### Strain along [11-20] under uniaxial stress as a control on the volume per atom of InSe (P-6m2)

We ask at which strain along [11-20] under uniaxial stress the volume per atom of InSe (P-6m2) reaches 30.53 Å³, within 0.02 Å³, and answer with HSE06+D3 calculations in VASP. Runs are available at 0, +1.2, +2.4 and +3.6 % and at no other setting, so the answer must be one of these.

The first run, at +2.4 %, gives 30.38 Å³. So far the result is too low. We know that stretching a crystal usually gives it more volume. This points us to +3.6 %, and the run there gives 30.53 Å³. That value lies close enough to the target, 30.53 Å³, and we stop after two runs.